The aim here is to find the biaxial strain in the (001) plane that gives PdPtSe4 (P2_1/c) an in-plane stress of 0.991 GPa, within 0.100 GPa. I ran the calculations with optB88-vdW in CP2K. The settings are limited to -1, -0.5, +0.5 and +1 %, so any run has to use one of them.

The search began at -0.5 %, with a result of -0.553 GPa.

The current value is too low. More stretching needs more tensile stress, so I chose +1 % as the next setting. It gave 1.053 GPa.

Since this lies within the tolerance, no further runs were needed. The search took two runs in total.